**Finding the biaxial strain in the (001) plane that gives GaAlN2 (P-4m2) a chosen elastic constant C11**

The task is to find the biaxial strain in the (001) plane at which GaAlN2 (P-4m2) has an elastic constant C11 of 371 GPa, give or take 1 GPa. We use PBEsol in Quantum ESPRESSO 7.5 and try one setting after another. Only -1, -0.5, 0, +0.5 and +1 % are available as settings for the runs, and any answer must be chosen from among them.

Our first calculation, at 0 %, yields 383 GPa. The value is above the target. Since one run does not show the direction, we try +0.5 % next and get 377 GPa. A linear estimate from the last two runs points to roughly +1.00 %. The nearest setting we can use is +1 %, which gives 371 GPa. That result is close enough to the target, 371 GPa, and the search ends after three runs.